At which strain along [001] under uniaxial stress does the band gap of Cd2HgTe2S (Imm2) come to 0.461 eV, within 0.005 eV? The search answers this with r2SCAN calculations in GPAW 26.7.0. Calculations are available only at -1.6, -0.8, 0, +0.8 and +1.6 %.

The starting point is -0.8 %. There the value is 0.534 eV. The result is too high. A single run cannot show the direction. The next run is at 0 %, and it gives 0.511 eV.

By a straight line through the last two results, the target lies at about +1.74 %. Of the available settings, +1.6 % is nearest. It yields 0.464 eV. The tolerance is met. The search took three runs in total.

For reference, the following table gives every run in the order in which it was made.

```
strain (%)  band gap (eV)
-0.8                0.534
0                   0.511
1.6                 0.464
```